### Which of the films with (10-10) faces has the wanted surface energy

The task: among 17 films with (10-10) faces, find a crystal with a surface energy of 2.49 J/m², within 0.10 J/m². The unnamed code with PBE calculates one candidate after another. Earlier calculations provide the following values of the mean nearest-neighbour distance for the candidates.

| candidate | crystal structure | film | mean nearest-neighbour distance (Å) |
|---|---|---|---|
| NiAu(10-10) | R-3m | 4.1 Å | 2.51 |
| Mg2CdO3(10-10) | P-3m1 | 5.4 Å | 1.97 |
| Li2Ga4PtRh(10-10) | R-3m | 6.3 Å | 2.58 |
| PdTe2(10-10) | CdI2 type | 7.1 Å | 2.67 |
| TiReSi(10-10) | P-62m | 19.7 Å | 2.51 |
| NiPd5(10-10) | P-3m1 | 7.2 Å | 2.63 |
| Ti3CN2(10-10) | P-3m1 | 5.2 Å | 1.93 |
| Mg6Te2SeS3(10-10) | P31m | 6.4 Å | 2.48 |
| TaCo2(10-10) | P6_3/mmc | 4.1 Å | 2.42 |
| TaNb5N6(10-10) | P-62m | 4.4 Å | 2.12 |
| HfNbAlC(10-10) | P-3m1 | 8.3 Å | 2.33 |
| Ni(10-10) | hcp | 4.3 Å | 2.42 |
| Hf2InC(10-10) | P6_3/mmc | 5.8 Å | 2.45 |
| CrSb(10-10) | NiAs type | 13.9 Å | 2.72 |
| PtSb2(10-10) | P-3m1 | 13.8 Å | 2.67 |
| Al5W(10-10) | P6_322 | 12.8 Å | 2.69 |
| CdPbTe2(10-10) | R-3m | 6.5 Å | 2.91 |

The choice follows a trend from earlier results for films with (10-10) faces: those with a larger mean nearest-neighbour distance mostly have a lower surface energy.

Starting with Ni(10-10), we find a surface energy of 1.97 J/m². A smaller mean nearest-neighbour distance should raise the value, so we try HfNbAlC(10-10) (2.33 Å) and find 2.53 J/m². With this result, the search has found the crystal it needs.